The target is a density of states near the Fermi level of 0.649 states/eV per atom, with a tolerance of 0.030 states/eV per atom. The candidates are 10 crystals that contain rhenium. The density of states near the Fermi level comes from PBE calculations in VASP 6.6.1, one crystal at a time. All calculations start from structures that had been relaxed with PBEsol. The table below gives the known mean atomic mass of every candidate.

```
candidate,mean atomic mass (u)
HfVRe (Imma),139
CrReSe6 (P4/m),89
Mn2ReSnC (P4/mmm),85
NbReSi2Ge2 (Cm),80
ReMo2 (Fmmm),126
Mn3In2Re3C2 (Pmmm),98
ReMoS6 (P4/m),59
ReMoO6 (P4/mmm),47
CrReS6 (P4/m),54
Fe3Re (P6_3/mmc),88
```

For crystals that contain rhenium, the mean atomic mass and the density of states near the Fermi level mostly rise together. Earlier results show this. The choice of the next candidate follows it.

Mn2ReSnC is calculated first. It gives 0.568 states/eV per atom. The value falls short. Moving to a higher mean atomic mass, the next candidate is Mn3In2Re3C2 (98 u). It gives 0.773 states/eV per atom. A straight line through the last two results puts the target at a mean atomic mass of about 90 u. Of the candidates left, CrReSe6 comes nearest, with 89 u. It gives 0.664 states/eV per atom. The search ends with this crystal, after three runs. Its result is within the tolerance.